Finding the biaxial strain in the (0001) plane that gives WMoTeSe3 (P3m1) a chosen density

At what biaxial strain in the (0001) plane does the density of WMoTeSe3 (P3m1) come to 8.73 g/cm³, give or take 0.02 g/cm³? This search answers the question with r2SCAN+D3(BJ) calculations run in VASP. Runs are available at -3.6, -2.4, -1.2 and 0 % and at no other settings.

The search opens with a run at -1.2 %, which gives 8.39 g/cm³. The value obtained so far is too low. Since stretching a crystal usually lowers its density, the next run uses -3.6 %, which gives 8.72 g/cm³. The result is close enough to the target of 8.73 g/cm³, and no further runs are needed.